Among 10 crystals that contain chlorine, one with a band gap of 5.6 eV to within 0.2 eV was sought. Candidates were calculated one at a time with PBE0@PBE in GPAW. Before these calculations, the structures had been relaxed with PBE.

Already available for all candidates is the mean atomic mass, as listed here.

```
candidate    structure  mean atomic mass (u)
CsClO3             R3m                  43.3
KClO4             Pnma                  23.1
HgSbS2Cl          Pnma                  84.4
CsKSnCl6         F-43m                  55.9
K2AgSbCl6        Fm-3m                  52.1
Ba2HCl2F         P-4m2                  60.9
Rb5ICl4         P4/mmm                  69.6
Cs2YAuCl6        Fm-3m                  76.4
La3YCl12           P-6                  58.2
NaCl       zinc blende                  29.2
```

In earlier results for crystals that contain chlorine, a higher mean atomic mass usually came with a smaller band gap. Candidates were selected with this in mind.

The first candidate is La3YCl12, with a calculated band gap of 7.1 eV. Too high. A crystal with a higher mean atomic mass is chosen, Rb5ICl4 (69.6 u), and gives 5.6 eV. The search thus ends with this crystal, which meets the target within the tolerance.